Which of 10 crystals of space group Cmmm that contain silicon has a density of 8.6 g/cm³, within 0.2 g/cm³? To answer this, the density was calculated for one candidate at a time with PET-OMAD-S in UPET 0.3.1.

The mean atomic mass is already known for every candidate and is listed below.

| candidate | mean atomic mass (u) |
|---|---|
| WSiGe | 94.9 |
| Ti4Al3Si | 37.6 |
| SiSn3O8 | 42.7 |
| ZrHfCo4Si4 | 61.8 |
| Ir3RuSi8 | 75.2 |
| TaNbW2Si8 | 72.2 |
| Si2SnPbO8 | 42.5 |
| ZrHfNi4Si4 | 61.7 |
| LaYRu4Si4 | 74.4 |
| TiSiO4 | 23.3 |

In earlier results for crystals of space group Cmmm that contain silicon, a higher mean atomic mass usually came with a higher density. Candidates were selected with this in mind.

For WSiGe, the first candidate, the result is 11.1 g/cm³.

Too high. A crystal with a lower mean atomic mass is chosen, TaNbW2Si8 (72.2 u), and gives 8.6 g/cm³.

This matches 8.6 g/cm³ within the tolerance, and the search ends with this crystal.